# Dependence of the electronic permittivity of AlBN2 (P-6m2) on pressure

This section determines the pressure for which the electronic permittivity of AlBN2 (P-6m2) is 4.9 within 0.1. All runs use PBE+D3(BJ) in VASP. Runs are available at 0, 1, 2 and 4 GPa and at no intermediate or further settings.

The first calculation is done at 0 GPa and gives 4.4. With the first run at the edge of the range giving too low a value, the search could only move in one direction. 1 GPa was therefore used next and gave 4.7.

The straight line through the two most recent results crosses the target at about 1.7 GPa. At 2 GPa, the nearest setting available, the result is 4.9. Since this is close enough to 4.9, the search is complete.